### Search over biaxial strain in the (001) plane for a target density of NaMnO2 (P-1)

At which biaxial strain in the (001) plane does the density of NaMnO2 (P-1) reach 4.031 g/cm³, within 0.010 g/cm³? PET-OMat-S calculations in UPET answer this. Calculations are available only at -3.6, -2.4, -1.2 and 0 %.

The first run, at -3.6 %, gives 4.265 g/cm³. The last result is too high. As stretching a crystal usually lowers its density, the next candidate is -1.2 %, whose run gives 4.104 g/cm³. A linear estimate through the last two points gives about -0.1 %, so the next run is at 0 %. It yields 4.027 g/cm³. The setting 0 % meets the target, giving 4.027 g/cm³.